The goal is a density of 8.40 g/cm³ for TaW3Se3S5 (Cm), within 0.03 g/cm³. We vary the biaxial strain in the (100) plane and calculate with r2SCAN+D3(BJ) in VASP. Calculations are available only at -2, -1, 0, +1 and +2 %.

A first run at 0 % yields 8.12 g/cm³. The value so far is too low. Since stretching a crystal usually lowers its density, the next run uses −2 %. It gives 8.39 g/cm³. The result lies within the tolerance. The search ends after two runs.